Selection of crystals of space group P1 that contain nitrogen by minimum direct gap

Which of 13 crystals of space group P1 that contain nitrogen has a minimum direct gap of 2.285 eV, to within 0.100 eV? To answer this, the minimum direct gap is calculated for individual candidates in turn, using HSE06@PBE in GPAW 26.7.0. All crystal structures had been relaxed with PBE before the present calculations were made.

For all candidates, the mean atomic mass is available in advance, as given in the following table.

```
candidate	mean atomic mass (u)
YGa9In2N12	46
HfSi2GeN4O2	40
Si9Ge3N16	25
Mg4SiGe2SnN8	31
ZrZn4Si2GeN8	37
Mg4Hf2SiSnN8	45
Zr2N2O	45
Y2AlGa2InN6	45
TaNbAl2N4O2	42
Mg4Zr2SiSnN8	34
HfSi2PbN4O2	53
HfZn4Si2GeN8	43
HfSiGe2N4O2	44
```

Earlier results for crystals of space group P1 that contain nitrogen show that those with a higher mean atomic mass mostly have a smaller minimum direct gap. This guides the choice of the next candidate.

The search begins with Mg4Zr2SiSnN8. Its minimum direct gap is calculated as 3.799 eV. Since the result exceeds the target, the next candidate should have a higher mean atomic mass. This is YGa9In2N12 (46 u), which gives 2.276 eV. This is the crystal that was sought, and the search ends.